Which of 13 crystals of four elements has a density of 4.7 g/cm³, within 0.2 g/cm³? We calculate the density with PBE in the unnamed plane-wave code, one candidate at a time.

Below we list the mean atomic mass of the candidates, known beforehand.

| candidate | structure | mean atomic mass (u) |
|---|---|---|
| ZrTiSi2O8 | I-4 | 27 |
| Zr4Pd3PtGe4 | Pm | 97 |
| Ga6Sb2As3P | P3m1 | 76 |
| Y2TaNbO8 | P1 | 48 |
| Ti3Ni3SiGe2 | P-62m | 55 |
| Sc2Co2N3Cl3 | P-6m2 | 36 |
| CaLaFe2O6 | Fm-3m | 39 |
| TiZn2Ni2Au | P4mm | 82 |
| ZrHfTi2O8 | P-4m2 | 41 |
| Zn7HgSe2S6 | Cm | 63 |
| Al2B3P2N3 | Cm | 19 |
| CuAgAs2Se2 | Pmn2_1 | 80 |
| ZrHfIn3Au3 | Fmm2 | 151 |

The choice follows a trend seen in earlier results for crystals of four elements. Those with a higher mean atomic mass mostly have a higher density. Our first choice, Al2B3P2N3, yields 3.1 g/cm³. We need a higher value, so we choose CaLaFe2O6, with a higher mean atomic mass of 39 u. Its result is 5.8 g/cm³. The last two results, on a straight line, place the target at a mean atomic mass near 31 u. ZrTiSi2O8 lies closest with 27 u and gives 4.7 g/cm³. This is the crystal we are looking for, so the search stops here.